The task is to find which of 13 crystals that contain ruthenium has a formation energy of −0.400 eV/atom, within 0.100 eV/atom. The formation energy is calculated for one candidate at a time with PBE in VASP.

The following table lists the candidates with their mean atomic masses, which are known beforehand.

```
candidate   structure  mean atomic mass (u)
TaRu3N4         P-3m1                  67.5
TiRuW2O8           Pm                  53.7
Cr2Ru3Si     P6_3/mmc                  72.5
Sr2HfRuO6      P4/mcc                  55.1
RuWO4            Cmmm                  58.2
Ca2NbRuO6        I4/m                  37.0
FeRu             R-3m                  78.5
Co2IrRuSi8        R3m                  53.0
Ti2MnRu        P4/mmm                  62.9
SrRu2PbO6        Pmma                  59.3
TiRuPb2O6       Fm-3m                  65.9
AlCoRuGe         P4mm                  64.9
CaZrRuPbO6      F-43m                  53.6
```

In earlier results for crystals that contain ruthenium, mean atomic mass and formation energy mostly increase together. Candidates are chosen accordingly.

RuWO4 is calculated first and gives −1.523 eV/atom.

Below target. Next is TaRu3N4, with a higher mean atomic mass (67.5 u). Result: 0.332 eV/atom.

A linear estimate from the last two results gives a mean atomic mass of roughly 63.8 u. The closest remaining candidate is Ti2MnRu (62.9 u), with a result of −0.524 eV/atom.

From a straight line through the two most recent results, the target lies at a mean atomic mass of about 63.6 u. The next run is therefore AlCoRuGe (mean atomic mass 64.9 u), giving −0.394 eV/atom.

The crystal therefore matches the target, and no further candidates are needed.